Adjusting the strain along [001] under uniaxial stress to set the volume per atom of NbW2MoSe8 (Pmm2)

We determine, through calculations with PBE+D3(BJ) in GPAW 26.7.0, the strain along [001] under uniaxial stress at which the volume per atom of NbW2MoSe8 (Pmm2) equals 19.852 Å³ within 0.020 Å³. Only the settings -3.6, -2.4, -1.2 and 0 % were available for the calculations, and any answer must be drawn from them.

A first calculation at -2.4 % gives 19.713 Å³. The value so far was too low. Because stretching a crystal usually gives it more volume, the next run used -1.2 %, which gave 19.865 Å³. This lies within the tolerance, so the search ends here.